**Screening of crystals of space group P1 for a chosen Debye temperature**

Here the question is which of 12 crystals of space group P1 reaches a Debye temperature of 172.9 K within 20.0 K, answered by calculating one candidate at a time with PET-OMat-S in UPET.

Listed below is the volume per atom for each candidate, as known from earlier calculations.

| candidate | volume per atom (Å³) |
|---|---|
| Ba4Sn3PbS8 | 31.32 |
| Mg4SiGeSn2N8 | 12.86 |
| Pt8SeS7 | 17.85 |
| Ta3Nb3P2N4 | 12.84 |
| Al2GaInSb4 | 31.65 |
| Zn2CdHgS4 | 23.19 |
| ZnCd6HgSe8 | 29.16 |
| Si8GeSn3 | 23.97 |
| Li6Sb2Se5S | 23.00 |
| Fe4Sb3AsS4 | 16.11 |
| MgZn3Si4N8 | 10.64 |
| Mg3Zn2Cd5Se4S6 | 25.29 |

For crystals of space group P1, earlier results indicate that the Debye temperature is mostly lower where the volume per atom is larger. This relation was used to choose candidates. For MgZn3Si4N8, the first candidate, the result is 771.6 K. Too high. A crystal with a larger volume per atom is chosen, Ba4Sn3PbS8 (31.32 Å³), and gives 163.6 K. The search thus ends with this crystal, which meets the target within the tolerance.